For BaZrO3 (cubic perovskite), the strain along [001] under uniaxial stress is sought at which the transverse strain equals 0.541 % within a tolerance of 0.050 %. The calculations use MACE-MPA-0 in MACE. At settings other than -2.4, -1.2, +1.2 and +2.4 %, no runs could be done.

The search begins at +1.2 %, where the result is -0.261 %. The current result is too low, and a crystal that is stretched in one direction usually shrinks across it. This fixes the side on which the next setting is chosen. At -2.4 % the calculation gives 0.563 %.

This result is close enough to the target of 0.541 %, so the search stops here, after two runs in total. Between the runs, exactly 0.541 % is reached at an interpolated setting of about -2.30 %.